The task is to find the thickness of a film with (110) faces at which the surface energy of Al4Co2NiPt (P4/mmm) reaches 2.036 J/m², within 0.003 J/m². This is determined by calculations with PBEsol in VASP. Settings other than 4, 6, 8 and 9.9 Å cannot be run.

A first calculation at 4 Å yields 2.133 J/m². Because the first run was made at an end setting and gave a value above the target, the search can continue on one side only. The next run uses 8 Å and gives 2.035 J/m². The result is within the tolerance, so no further runs are needed. Total: two runs.